Calculations (PBEsol, VASP) are used to find at which biaxial strain in the (0001) plane the c-axis product of resistivity and mean free path of NbN (NiAs type) equals 13.8 ×10⁻¹⁶ Ω m², to within 0.2 ×10⁻¹⁶ Ω m². The available settings are limited to -2.4, -1.2, 0, +1.2 and +2.4 %.

A first run at 0 % gives 16.2 ×10⁻¹⁶ Ω m². Result too high. A second setting, +2.4 %, is tested to fix the direction. It gives 13.8 ×10⁻¹⁶ Ω m². This meets the target of 13.8 ×10⁻¹⁶ Ω m² within the tolerance. No further runs were made.